The aim here is to find the share of As replaced by P at which InAs (zinc blende) attains a lattice parameter a of 6.0580 Å, to within 0.0100 Å. The answer comes from calculations with PET-MAD-S 1.6, run in UPET. Calculations are available only at the following settings: 0, 25, 50, 75 and 100 %.

An initial run is made at 0 %, and it gives 6.1029 Å.
With the extreme setting of the first run giving too high a result, every remaining candidate lay on a single side of it. Of these, 50 % was tried next, and the calculation returned 6.0034 Å.
A straight line through the last two runs reaches the target at about 23 %. The nearest available setting is 25 %, which gives 6.0531 Å.
The value is acceptably close to 6.0580 Å, and no further runs are required.